### Screening crystals of four elements by minimum direct gap

There are 13 crystals of four elements to choose from. We want one whose minimum direct gap is 1.74 eV, within 0.10 eV, and we calculate one candidate at a time with LAK in VASP. The crystal structures were relaxed beforehand with PBEsol, a different method from the one used for these values. The mean atomic mass is already known for every candidate. It is listed below.

```json
[
  {"candidate": "Cd2Hg6SeS7 (Cm)", "mean atomic mass (u)": 108.23},
  {"candidate": "VPb2BiO6 (Pmm2)", "mean atomic mass (u)": 77.03},
  {"candidate": "Al6SbAs3P2 (P31m)", "mean atomic mass (u)": 47.53},
  {"candidate": "Si2GePbO8 (C2)", "mean atomic mass (u)": 38.67},
  {"candidate": "Cs4NiPdBi4 (C2/m)", "mean atomic mass (u)": 153.27},
  {"candidate": "La2ScAlO6 (Fm-3m)", "mean atomic mass (u)": 44.58},
  {"candidate": "K4TaAlCl12 (R-3m)", "mean atomic mass (u)": 43.87},
  {"candidate": "Cs2AuAsCl6 (Fm-3m)", "mean atomic mass (u)": 75.04},
  {"candidate": "ZrTi2Pb3O9 (Cm)", "mean atomic mass (u)": 63.50},
  {"candidate": "ZrHfSi2O8 (P-4m2)", "mean atomic mass (u)": 37.82},
  {"candidate": "TaPb2AsO6 (Amm2)", "mean atomic mass (u)": 76.63},
  {"candidate": "Y2HfGeO7 (Cm)", "mean atomic mass (u)": 49.18},
  {"candidate": "Ge4PbTe3Se2 (Cm)", "mean atomic mass (u)": 103.85}
]
```

Earlier results for crystals of four elements show that those with a higher mean atomic mass mostly have a smaller minimum direct gap. We use this to guide the choice. The search opens with Cs2AuAsCl6, whose minimum direct gap turns out to be 1.85 eV. We are above the target, so the next crystal should have a higher mean atomic mass. VPb2BiO6 fits, with 77.03 u, and gives 1.29 eV. The value is below the target. We therefore choose TaPb2AsO6, which has a lower mean atomic mass of 76.63 u, and obtain 1.81 eV. We are now within the tolerance, so this is the crystal the search was meant to find.